Out of 11 crystals of space group C2, one with a band gap of 1.250 eV is wanted, within 0.200 eV. The band gap of each candidate is calculated separately, with r2SCAN in GPAW 26.7.0. Structural relaxation was done in advance with PBEsol, and these calculations start from the relaxed structures.

The following table gives the mean atomic mass of every candidate. These values are known beforehand.

| candidate | mean atomic mass (u) |
|---|---|
| ZrSi2O6 | 27 |
| AlAgAs2P2 | 58 |
| TiMoSi2Ge2 | 58 |
| Nb4AsP3 | 67 |
| Zn2Cu4SiGeS8 | 46 |
| TiSi2O6 | 22 |
| Ca2SiGeSn2O10 | 36 |
| ZrSnO4 | 46 |
| In2Ag2Te3Se | 113 |
| LiScAs2O7 | 29 |
| HfSi2O6 | 37 |

The selection is guided by a trend seen in earlier results for crystals of space group C2: a higher mean atomic mass mostly comes with a smaller band gap.

First, Nb4AsP3 is calculated, giving 0.000 eV.

This is too low, so the next candidate has a lower mean atomic mass: AlAgAs2P2, whose mean atomic mass is 58 u. It gives 1.150 eV.

That value is close enough to 1.250 eV, so this crystal is the one sought, found after two runs.